## Screening crystals that contain tungsten for a set value of Debye temperature

Using r2SCAN in the unnamed plane-wave code, we calculate the Debye temperature of 11 crystals that contain tungsten one by one until one reaches 503 K within 10 K.

The mean atomic mass of each candidate is already known:

| candidate | structure | mean atomic mass (u) |
|---|---|---|
| NiW3 | Cu3Au type | 152.6 |
| Ru8W | I4/mmm | 110.3 |
| Ti3W5 | R32 | 132.9 |
| TiCo6W | P-6m2 | 73.2 |
| Al10WMo | P312 | 45.8 |
| Nb5Cr4W | P4/mmm | 85.6 |
| TaWGe4 | P4/mmm | 109.2 |
| TaNbRuW | F-43m | 139.7 |
| TiWN | P3m1 | 81.9 |
| ZrVWC2 | R3m | 70.0 |
| TaWMo2 | Cmm2 | 139.2 |

For crystals that contain tungsten, earlier results link a higher mean atomic mass mostly to a lower Debye temperature. The next candidate is chosen accordingly. Al10WMo comes first and gives 615 K. Since the value is too high, we pick TiWN, whose mean atomic mass is higher at 81.9 u. The result is 510 K. That matches the target of 503 K, so this crystal is the one sought. The search ends after two runs.